# Finding the share of O replaced by Se that gives SrO (rock salt) the wanted lattice parameter a

Problem: at which share of O replaced by Se does the lattice parameter a of SrO (rock salt) reach 6.22 Å, to within 0.05 Å? We answer this with PET-OMAD-S calculations in UPET. Keep in mind that calculations are available only at 0, 25, 50, 75 and 100 %, so the answer has to be one of these settings.

A first run at 50 % gives 5.79 Å. This is too low, and one run does not tell us which way to go. A second run at 100 % gives 6.20 Å. The target is met within the tolerance, and the search is complete.